To find the biaxial strain in the (111) plane for which the in-plane stress of PbSe (rock salt) is 1.40 GPa (within 0.10 GPa), I ran a series of PBEsol calculations in CP2K. Only -2, -1, +1 and +2 % can be used as settings.

At −2 %, the first calculation yields −1.46 GPa. I found the value to be too low. As more stretching needs more tensile stress, the next setting to try was −1 %, and it gave −0.67 GPa. Drawing a straight line through the two most recent results puts the target at roughly +1.6 %. The nearest setting I can use is +2 %. It gives 1.35 GPa. The value is within the tolerance, so the search was complete after three runs.